Which strain along [100] under uniaxial stress gives TiAg (P4/nmm) a uniaxial stress of 2.3 GPa, allowing 0.2 GPa? The answer comes from calculations with PBEsol, run in GPAW. Runs can only be done at -1.5, -0.75, +0.75 and +1.5 %. Nothing in between is available.

The first run, at -1.5 %, gives -2.4 GPa. We know that more stretching needs more tensile stress. With the value so far too low, the next setting to try is -0.75 %. It gives -1.2 GPa. A straight line through the two latest runs crosses the target at about +1.44 %. The run at +1.5 %, nearest to this, gives 2.2 GPa. That is close enough to the target of 2.3 GPa, so the search stops here after three runs.